Using GPAW 26.7.0 with MS2, I went through 15 crystals of space group P3m1 one at a time to find one with a minimum direct gap of 1.00 eV, within 0.10 eV. These runs start from structures that r2SCAN had already relaxed.

Each candidate's mean atomic mass is already available. The list:

```
candidate    mean atomic mass (u)
ZnCdTe2                       108
Zn5Hg3SeS7                     77
Zn4Se3S                        66
GaB2PN2                        25
Al5InN6                        28
AlB2PN2                        18
AlGaInP3                       51
Al3GaIn2Sb6                    93
Al2GaAs3                       58
SiGe                           50
Zn3Cd3SeS5                     64
AlGaBN3                        25
Mg4Se3S                        46
GaBP2                          36
CdZnS2                         60
```

The choice leans on earlier results for crystals of space group P3m1, where a higher mean atomic mass has mostly meant a smaller minimum direct gap.

1. Starting with GaB2PN2, the calculated minimum direct gap is 1.18 eV.
2. That's too high, so next is a crystal with a higher mean atomic mass: Al5InN6, at 28 u. It gives 1.58 eV.
3. Against the rule of thumb, Al5InN6 moved away from the target. Mean atomic mass is a guide, not the whole story. Since the last result is too high, the next candidate has a higher mean atomic mass: Mg4Se3S, at 46 u, giving 3.49 eV.
4. With Mg4Se3S, the result moved off target despite its mean atomic mass. The search goes on. As the value exceeded the target, the next candidate was ZnCdTe2, whose mean atomic mass was higher at 108 u. The result was 0.97 eV.

This result fits, so this crystal is the answer and the search ends.